Among 12 crystals of space group R-3, we seek one whose volume per atom is 15.788 Å³, to within 0.200 Å³. Each candidate is calculated in turn with SevenNet-l3i5, using SevenNet 0.13.0.

For all candidates, the mean atomic mass is known in advance. The values are as follows.

```
candidate  mean atomic mass (u)
TiZnO3                    32.25
MnSnO3                    44.33
ScGaO3                    32.54
La2CoCuO6                 49.63
ScInO3                    41.55
La3Pd2                   125.91
NbBiH2O6                  39.99
Lu4Ti3O12                 54.50
ScAlO3                    23.99
La2LuAlO6                 57.58
Y2CdSiO6                  41.43
NbCu2BiO6                 52.50
```

Since earlier results for crystals of space group R-3 show that a higher mean atomic mass mostly accompanies a larger volume per atom, we let the mean atomic mass guide the choice. The search starts at TiZnO3, whose calculated volume per atom is 10.690 Å³. The result falls short of the target. We therefore turn to La2LuAlO6, whose mean atomic mass is higher at 57.58 u, and obtain 12.917 Å³. As the result is too low, we proceed to La3Pd2, whose mean atomic mass of 125.91 u is higher. The calculation gives 28.322 Å³. With these results in hand, the search ends without a match. Taken together with the rule that guided the search, the evidence places the wanted crystal's mean atomic mass between 57.58 u and 125.91 u, yet none of the untried candidates falls in that interval. The closest value found was that of La2LuAlO6, at 12.917 Å³.